**How the biaxial strain in the (0001) plane controls the band gap of LiBiO3 (R-3c)**

The question is this. At which biaxial strain in the (0001) plane does the band gap of LiBiO3 (R-3c) reach 0.36 eV, within 0.01 eV? Calculations with PBEsol+D3 in SIESTA 5.4.2 will answer it. Before these calculations, all structures were relaxed with PBE. Only the settings -2, -1, 0, +1 and +2 % can be computed. Values between them are not available.

The first setting is 0 %. It gives 0.41 eV. So far the value is too high. To learn which way to go, we calculate at -1 % as well. This gives 0.44 eV. A straight line through the two latest results suggests about +1.7 %. Since +2 % is the nearest setting, we run there. It gives 0.35 eV. This is within the tolerance. No further run is needed.

The runs described so far are gathered in the table below, in their original order.

| strain (%) | band gap (eV) |
|---|---|
| 0 | 0.41 |
| -1 | 0.44 |
| 2 | 0.35 |